Task: among 10 crystals of space group F-43m, find one with a band gap of 4.80 eV ± 0.10 eV. Each candidate is calculated separately with LAK in VASP 6.6.1. The mean nearest-neighbour distance of each candidate is known from earlier calculations:

| candidate | mean nearest-neighbour distance (Å) |
|---|---|
| KLaTiSnO6 | 2.144 |
| NaSrHfNbO6 | 2.189 |
| Fe2NiSn | 2.643 |
| Fe2IrSn | 2.703 |
| NaLaHfTiO6 | 2.139 |
| KLaHfTiO6 | 2.152 |
| BaSrZrPbO6 | 2.280 |
| HfSiO4 | 1.670 |
| TaW2Mo | 2.791 |
| LiLaHfTiO6 | 2.134 |

Among crystals of space group F-43m, a larger mean nearest-neighbour distance has mostly gone with a smaller band gap in earlier results, and the search uses this.

We start with BaSrZrPbO6 and obtain 2.70 eV. The result is below the target. We move to a smaller mean nearest-neighbour distance and take LiLaHfTiO6 (2.134 Å), which gives 3.06 eV. Since that is too low, HfSiO4, with a smaller mean nearest-neighbour distance of 1.670 Å, is next. Result: 4.86 eV. This crystal is the one sought, and the search ends here.